I want to find which of the 15 crystals that contain chlorine reaches an effective electron mass of 0.26 mₑ, within 0.01 mₑ. To answer this I calculate one candidate at a time with LDA in VASP.

Earlier calculations give the band gap for each candidate, as follows.

| candidate | band gap (eV) |
|---|---|
| Rb4Ca3CdCl12 (Im-3m) | 4.4 |
| Cs4BrCl3 (Pmmm) | 4.6 |
| CsK2Cl3 (C2/m) | 4.8 |
| RbAg3Cl4 (Pm-3m) | 0.8 |
| RbKPb2Cl6 (P4/mmm) | 1.5 |
| CaLi6Cl8 (Fm-3m) | 6.0 |
| Li5Br2Cl3 (R-3m) | 5.2 |
| K4BrCl3 (Pmmm) | 4.4 |
| Cs3KCl4 (Im-3m) | 4.6 |
| Rb3ICl2 (P-6m2) | 3.2 |
| Rb2TeBr3Cl3 (Fmm2) | 1.7 |
| RbCdCl3 (cubic perovskite) | 1.6 |
| K2SnCl6 (Fm-3m) | 2.1 |
| Na4BrCl3 (Pmmm) | 3.3 |
| Cs2LiBiCl6 (P4/mmm) | 1.2 |

My choice follows a trend from earlier results for crystals that contain chlorine: a larger band gap mostly means a larger effective electron mass. I began with Cs4BrCl3. Its effective electron mass comes out as 0.50 mₑ. That is too high, so the next candidate should have a smaller band gap. I chose Rb3ICl2, whose band gap is 3.2 eV. It gives 0.38 mₑ. A straight line through the last two results puts the target at a band gap of about 1.8 eV. Of the remaining candidates, Rb2TeBr3Cl3 comes nearest (1.7 eV), and it gives 0.37 mₑ. The value lies above the target, which points to a smaller band gap. The next candidate is RbAg3Cl4, with 0.8 eV, and it yields 0.26 mₑ. The result meets the target value 0.26 mₑ, so this is the crystal I was looking for.